At which biaxial strain in the (001) plane does the minimum direct gap of SiGeO4 (I4_1md) reach 3.280 eV, within 0.030 eV? Calculations with PBEsol in GPAW are used to answer this question. Within this study, a crystal can be computed at -3, -1.5, 0, +1.5 and +3 % only.

A first calculation at 0 % yields 2.865 eV. The result is too low. To learn which way the value moves, a second calculation is made at -1.5 %, which returns 3.053 eV. A straight line through the last two runs reaches the target at about -3.3 %. The nearest available setting is -3 %, which gives 3.263 eV. The result falls within the tolerance, which concludes the search.